We look for a volume per atom of 25.60 Å³, to within 0.20 Å³, among 10 crystals of space group P3m1, calculating the candidates one by one with rev-vdW-DF2 in VASP 6.6.1.

The mean atomic mass of each candidate is already known and is listed below.

| candidate | mean atomic mass (u) |
|---|---|
| HfVSe2S2 | 75.25 |
| InGe2BiSe5 | 95.99 |
| HfWTe3S | 129.53 |
| GaGeSb3Te7 | 116.74 |
| LaYO3 | 55.16 |
| WSnSeS3 | 79.62 |
| ReMoTe2Se2 | 115.88 |
| TaMoTeSe3 | 106.90 |
| ZrW3Te4Se4 | 122.42 |
| Mn2PCl | 44.08 |

Previous results for crystals of space group P3m1 point to a simple trend, in which those with a higher mean atomic mass mostly also have a larger volume per atom. The choice of candidates follows this trend.

Our first choice is LaYO3. Its volume per atom is 14.93 Å³. Too low, so we move to a higher mean atomic mass and try HfWTe3S (129.53 u). Its result is 25.58 Å³. This crystal meets the target of 25.60 Å³ within the tolerance, which ends the search after two runs.